Sodium-doped crystals: which one has the wanted change in volume per atom

Which of 12 sodium-doped crystals has a change in volume per atom of -2.0 %, within 0.1 %? Candidates are calculated one at a time with PBEsol using the unnamed plane-wave code. The table below lists the distance to the site's neighbours of each candidate. These values come from earlier calculations.

```
candidate   crystal structure                      defect  mean distance to neighbours (Å)
KHg2                     Imma  Na-doped, cell of 24 atoms                            3.701
CdS               zinc blende  Na-doped, cell of 32 atoms                            2.649
MgO2                     Pa-3  Na-doped, cell of 48 atoms                            2.264
InN                  wurtzite  Na-doped, cell of 48 atoms                            2.337
MgSiN2                 Pna2_1  Na-doped, cell of 32 atoms                            2.284
LiTaO3                    R3c  Na-doped, cell of 40 atoms                            2.318
Ba4Zr3O10              I4/mmm  Na-doped, cell of 34 atoms                            2.907
SnPb5Te4S2                 Pm  Na-doped, cell of 24 atoms                            3.088
SrCaTi2O6               I-42m  Na-doped, cell of 40 atoms                            2.660
Pb5Te3Se2                R-3m  Na-doped, cell of 30 atoms                            3.079
Mg2InSbN4              Pmn2_1  Na-doped, cell of 64 atoms                            2.298
Mg5ZnO6                  Amm2  Na-doped, cell of 48 atoms                            2.210
```

For sodium-doped crystals, earlier data link distance to the site's neighbours and change in volume per atom in opposite directions. A larger distance to the site's neighbours mostly comes with a smaller change in volume per atom. The search follows this link.

First, Na-doped Pb5Te3Se2 is calculated. It gives -1.1 %. This is too high. So a crystal with a larger distance to the site's neighbours is next: Na-doped KHg2, with 3.701 Å. It gives -2.0 %. The result is within the tolerance of the target. This crystal is the answer, found after two runs.